Finding a crystal with a chosen formation energy among crystals that contain gallium

Search over 9 crystals that contain gallium for a formation energy of −0.5414 eV/atom, within 0.0300 eV/atom. One PET-OMat-S+D3(BJ) calculation per candidate, run in UPET.

The candidates and their volumes per atom, as found in earlier calculations, are as follows.

```
candidate	volume per atom (Å³)
Ga3BSbAs3 (Cm)	21.77
Al3GaTe2Se2 (P3m1)	27.34
Ga3InSe4 (Cm)	25.70
Ga2Te3 (Cc)	30.80
GaInSbAs (R3m)	28.66
Ga8Se5S3 (P3m1)	23.30
YAlGa2N4 (Pm)	12.71
AlGa2InS6 (R3)	18.76
Ga3AsP2 (Imm2)	21.04
```

In earlier results for crystals that contain gallium, volume per atom and formation energy mostly rise together: a larger volume per atom goes with a higher formation energy. The next candidate is chosen on that basis.

Starting with Al3GaTe2Se2: −0.4469 eV/atom. Above target. Next is Ga3InSe4, with a smaller volume per atom of 25.70 Å³: −0.5259 eV/atom. This crystal matches the target within the tolerance, which ends the search after two runs.